The goal is the thickness of a film with (001) faces at which CaS (rock salt) has a band gap of 2.740 eV, to within 0.010 eV. Each run uses PBE in PySCF 2.15.1. The structures were relaxed beforehand with PBEsol. Calculations can be done for 5.6, 8.5, 11.3 and 14.1 Å and for no other setting.

Start at 14.1 Å. This gives 2.454 eV. The result is too low, and the first run sat at the edge of the range. So only one direction is left. Running 8.5 Å gives 2.554 eV. The last step went the right way, but not far enough. We go further, to 5.6 Å, and get 2.746 eV. The target is 2.740 eV, and this result lies within the tolerance. We stop here.